I searched for the biaxial strain in the (001) plane at which the strain normal to the plane of Ti4VCN4 (Immm) comes to -0.422 %, with a tolerance of 0.100 %, running PBEsol in Quantum ESPRESSO. I can only run the calculations at -1.6, -0.8, +0.8 and +1.6 %, so the answer has to come from one of those settings.

My first run was at -1.6 %, which gives 1.017 %.

At this point the value is too high. Since a crystal that is stretched in a plane usually gets thinner across it, I moved to +0.8 %, which gave -0.472 %.

This is close enough to -0.422 %, so no further runs were needed.

An interpolation between the runs puts the exact value of -0.422 % at about +0.719 %.